The biaxial strain in the (0001) plane is varied for WN (P6_3/mmc). The aim is a volume per atom of 10.13 Å³, with a tolerance of 0.04 Å³. Quantum ESPRESSO computes each run with PBEsol. The search is limited to the settings -3, -1.5, 0, +1.5 and +3 %.

At 0 %, the first run yields 10.00 Å³. The value so far is too low. We know that stretching a crystal usually gives it more volume. The next setting is therefore +1.5 %. It gives 10.21 Å³. The search ends without a match. Neighbouring settings 0 % and +1.5 % bracket the target 10.13 Å³. Both results lie outside the tolerance. Setting +1.5 % comes closest, with 10.21 Å³. Interpolating between the two gives about +0.9 %.